Which of 9 crystals of four elements has a mean nearest-neighbour distance of 2.2181 Å, within 0.0300 Å? We calculate the mean nearest-neighbour distance with PET-MAD-S 1.6 in UPET, one candidate at a time. Each candidate is listed with its mean atomic mass, which is known beforehand.

| candidate | structure | mean atomic mass (u) |
|---|---|---|
| Hf2Si3Ge4C | R3m | 74.38 |
| ZrHf2Nb2N5 | Imm2 | 70.41 |
| HfTi2MoN4 | I-4m2 | 53.28 |
| ZrNbCN | P3m1 | 52.54 |
| Ba2CaWS6 | I4/m | 69.09 |
| TiZn2SnO6 | R3 | 39.33 |
| Bi2Sb2Te5Se | Pm | 137.85 |
| Zn3Hg3Te5Se | P31m | 126.24 |
| NaNbH3O | P-1 | 22.49 |

The choice is guided by earlier results for crystals of four elements, in which a higher mean atomic mass mostly goes with a larger mean nearest-neighbour distance. The first candidate is TiZn2SnO6, and its mean nearest-neighbour distance comes out as 1.9541 Å. The value is too low. ZrHf2Nb2N5, whose mean atomic mass is higher at 70.41 u, comes next and gives 2.2152 Å. This crystal therefore meets the target of 2.2181 Å, and the search is complete.